### Which pressure gives GaBP2 (P-4m2) the wanted lattice parameter a

Here is how I found the pressure at which GaBP2 (P-4m2) has a lattice parameter a of 3.4444 Å, to within 0.0090 Å. All runs were done with PBE in GPAW. The settings open to us are 0, 5, 10, 15 and 20 GPa, and no other values can be run.

My starting point was 0 GPa, and the result there was 3.5160 Å.

Since the value was too high and pressure usually shortens the lattice parameters, the sensible next step was 5 GPa. It gave 3.4631 Å.

The change was in the right direction, only too small, so I moved further to 15 GPa. That gave 3.3767 Å.

Because the target falls between the values at 5 GPa and 15 GPa, the obvious next setting was 10 GPa, which gave 3.4177 Å.

The search ended without a match. The target of 3.4444 Å lies between the results for the neighbouring settings 5 GPa and 10 GPa, but neither comes within the tolerance. 5 GPa is the closer one, giving 3.4631 Å. Interpolating linearly between the two, the target would be reached at about 7.1 GPa.